### Adjusting uniaxial strain along z to reach a target shortest interatomic distance in Sn (diamond)

The question is at which uniaxial strain along z the shortest interatomic distance of Sn (diamond) reaches 2.814 Å, within 0.001 Å. Calculations with r2SCAN in the unnamed plane-wave code are used to answer it. Calculations could be carried out only at the following settings: -3, -1.5, -1, -0.5 and 0 %.

A first calculation was made at 0 %. It gave 2.843 Å.

Since the value so far is too high and stretching a crystal usually moves its atoms apart, the search continued with −1 %. This run gave 2.834 Å.

A linear estimate from the last two results places the target near −3.22 %. The run at −3 %, the closest setting available, gave 2.815 Å.

The target is thus met within the tolerance, and the search concludes.